The aim is to identify, among 11 sheets that contain chlorine, a crystal with an electron affinity within 0.090 eV of 4.130 eV. The electron affinity is obtained with HSE03 in VASP for a single candidate at a time. All structures used here were first relaxed with PBEsol. For each of the candidates, the band gap is already known from previous calculations and is shown below.

| candidate | band gap (eV) |
|---|---|
| TiCdBrCl5 | 2.87 |
| TiCdBr5Cl | 2.43 |
| TiCdCl6 | 3.16 |
| Mg2Zn2Br7Cl | 4.82 |
| MgNiBr3Cl | 3.20 |
| PbCl2 | 3.80 |
| MgZnCl4 | 6.00 |
| ZrHfP2ICl | 1.59 |
| MnCl2 | 4.24 |
| SnCl2 | 2.99 |
| TiCdBr3Cl3 | 2.63 |

The choice follows a trend seen in earlier results for sheets that contain chlorine, in which a larger band gap mostly goes with a smaller electron affinity. TiCdCl6 is calculated first and gives 5.416 eV. As the result exceeds the target, the next candidate should have a larger band gap. MnCl2, with 4.24 eV, gives 3.283 eV. A straight line through the last two results places the target at a band gap of about 3.81 eV. Of the remaining candidates, PbCl2 comes nearest (3.80 eV), and it gives 4.019 eV. This is too low, so a crystal with a smaller band gap is taken next: MgNiBr3Cl, whose band gap is 3.20 eV. It gives 4.145 eV. This value agrees with the target of 4.130 eV within the tolerance, so this crystal is the one sought.